**Screening of crystals that contain scandium for a chosen band gap**

Using VASP 6.6.1 with PBEsol, band gap is calculated candidate by candidate to find which of 14 crystals that contain scandium reaches 2.390 eV within 0.100 eV.

Previously calculated values of the formation energy for all candidates are collected in the table that follows.

| candidate | structure | formation energy (eV/atom) |
|---|---|---|
| YSc2In2N5 | I4mm | -1.0894 |
| Sc3GaIn2N6 | C2/m | -0.9739 |
| Y3Sc2InAs6 | P3m1 | -1.2078 |
| ScAlO3 | P3m1 | -3.2114 |
| CaLuScTe2Se2 | P2/m | -1.5816 |
| YScN2 | P-3m1 | -1.9358 |
| Y2Sc3AlN6 | P3m1 | -1.8007 |
| ScAl2InO6 | Imm2 | -2.8201 |
| Mg4Sc | I4/m | 0.0273 |
| ScInSi2O7 | C2 | -2.8077 |
| LuYSc2O6 | P3m1 | -3.6149 |
| Lu2ScAlO6 | C2/m | -3.4411 |
| ScHf4AlN2 | P-6m2 | -1.0955 |
| ScGaP | P-62m | -0.6966 |

Among crystals that contain scandium, a higher formation energy has mostly gone with a smaller band gap in earlier results. The choice of candidates follows this trend.

First in line is Y3Sc2InAs6, with a band gap of 0.000 eV. A lower formation energy is needed, and ScAl2InO6 (-2.8201 eV/atom) is calculated next, returning 2.401 eV. Since this agrees with the target of 2.390 eV, the search ends with this crystal.